For Cd4TeSeS2 (Cm), the biaxial strain in the (001) plane is varied until the calculated mean nearest-neighbour distance equals 2.5842 Å within 0.0010 Å. All runs use r2SCAN in VASP. Calculations are available only at the settings -3, -2, -1 and 0 %.

The initial run is made at 0 % and gives 2.6068 Å. At this stage the value was too high. It is known that stretching a crystal usually moves its atoms apart. The search therefore turned to -2 %, and the result was 2.5918 Å.

A straight line through the last two runs reaches the target at about -3.0 %. The nearest available setting is -3 %, which gives 2.5847 Å. This is close enough to the target of 2.5842 Å, and the search stops.

The following table summarizes every run in the order in which it was performed.

| strain (%) | mean nearest-neighbour distance (Å) |
|---|---|
| 0 | 2.6068 |
| -2 | 2.5918 |
| -3 | 2.5847 |